# The biaxial strain in the (110) plane at which LiAg (CsCl type) attains a given volume per atom

The biaxial strain in the (110) plane is sought at which LiAg (CsCl type) has a volume per atom of 15.8 Å³, within 0.1 Å³, using calculations with r2SCAN in the unnamed plane-wave code. Calculations are available only at -1, 0, +1 and +2 %.

A first calculation at 0 % gives 15.5 Å³. Since stretching a crystal usually gives it more volume and the present value is too low, +2 % is the natural next setting. It yields 15.8 Å³. This falls within the tolerance, which concludes the search.